For HfSnO4 (Cmmm), the task is to tune the biaxial strain in the (001) plane until the volume per atom is 13.060 Å³, within 0.030 Å³. Each setting is calculated with PBE in GPAW. The calculations can be done at 0, +0.8, +1.6 and +2.4 % and at no other settings.

The first run, at +1.6 %, gives 13.004 Å³.

Our current value was too low. Physics helps here: stretching a crystal usually gives it more volume. That fixes the side of the next setting, +2.4 %, and the run there gave 13.153 Å³.

No available setting meets the tolerance. The neighbours +1.6 % and +2.4 % bracket the target of 13.060 Å³, yet both miss it. Of the two, +1.6 % comes closest with 13.004 Å³, and interpolating linearly between them puts the target near +1.90 %.